## Search over strain along [010] under uniaxial stress for a chosen minimum direct gap of Cd4TeSe2S (Pm)

I search for the strain along [010] under uniaxial stress that gives Cd4TeSe2S (Pm) a minimum direct gap of 0.205 eV (tolerance 0.006 eV), calculating with PBE in VASP 6.6.1. The settings available to me are -1.5, -0.75, 0, +0.75 and +1.5 %, and no others.

The first setting I try is 0 %. Result: 0.240 eV.

Too high, and the direction is unknown after one run. Second run at +1.5 %: 0.301 eV.

The linear estimate from the last two runs is about −0.86 %. Nearest setting available: −0.75 %. Result: 0.207 eV.

That is within the tolerance, so I stop here after three runs.